The task is to find the biaxial strain in the (11-20) plane at which the in-plane stress of Os4Si3Ge (R3) reaches -6.18 GPa, within 1.00 GPa. This is determined by calculations with PBEsol in GPAW. Only the settings -3, -1.5, +1.5 and +3 % can be run.

At +3 %, the calculated value is 11.53 GPa.

So far the value is too high. It is known that more stretching needs more tensile stress. The next setting is therefore -1.5 %, which gives -6.59 GPa. The deviation from the target is within the tolerance, which ends the search.